We screen 9 crystals of space group Pmm2 for an effective hole mass of 1.808 mₑ, with a tolerance of 0.060 mₑ. Each calculation uses GFN1-xTB in tblite and treats a single candidate. The following table lists the band gap of every candidate from earlier calculations.

| candidate | band gap (eV) |
|---|---|
| B3AsP2 | 1.757 |
| B4SbAsP2 | 1.139 |
| W3MoS8 | 1.418 |
| WMo3Se8 | 1.105 |
| AlB7P4N4 | 0.372 |
| W3MoSe8 | 1.197 |
| Si3PbC4 | 1.787 |
| B4P3N | 1.867 |
| GaB7P4N4 | 0.427 |

Previous results on crystals of space group Pmm2 indicate that the effective hole mass is mostly smaller where the band gap is larger. The search relies on this trend.

The first candidate is AlB7P4N4. Its effective hole mass comes out as 2.042 mₑ. The result is too high. We therefore pick a crystal with a larger band gap: GaB7P4N4, at 0.427 eV. It gives 1.815 mₑ. This lies within the tolerance, so this crystal is the one looked for.